## Search for a given surface energy among films with (11-20) faces

To find which of 12 films with (11-20) faces came to a surface energy of 0.48 J/m², within 0.09 J/m², candidates were calculated singly in UPET 0.3.1 with PET-MAD-S 1.6.

The mean nearest-neighbour distance of each candidate, known from earlier calculations, was as follows.

```
candidate,crystal structure,film,mean nearest-neighbour distance (Å)
GaInSbP(11-20),R3m,6.4 Å,2.50
ZrTi3N4(11-20),R-3m,6.1 Å,2.03
GeSnTeSe(11-20),R3m,6.3 Å,2.65
Li4MgHg2Ge(11-20),R3m,11.4 Å,2.72
Co2NiSi6(11-20),P-3m1,3.8 Å,2.26
NbSiC2(11-20),R3m,9.6 Å,1.91
Zr2Hf2N3(11-20),R3m,8.0 Å,2.15
Nb3VC2N2(11-20),P-6m2,5.4 Å,2.03
Pb2SeS(11-20),P3m1,4.2 Å,2.72
Hg5Se4S(11-20),R3m,6.5 Å,2.59
YAl2InN4(11-20),R3m,6.3 Å,2.01
CuAgBr2(11-20),R3m,8.4 Å,2.46
```

The search was guided by a trend seen earlier for films with (11-20) faces: where the mean nearest-neighbour distance was larger, the surface energy was mostly lower. The calculation for Co2NiSi6(11-20), the starting candidate, gave 1.74 J/m². A candidate with a larger mean nearest-neighbour distance was needed because the result was too high. GeSnTeSe(11-20), with 2.65 Å, gave 0.42 J/m². The crystal therefore met the requirement, and the search stopped here.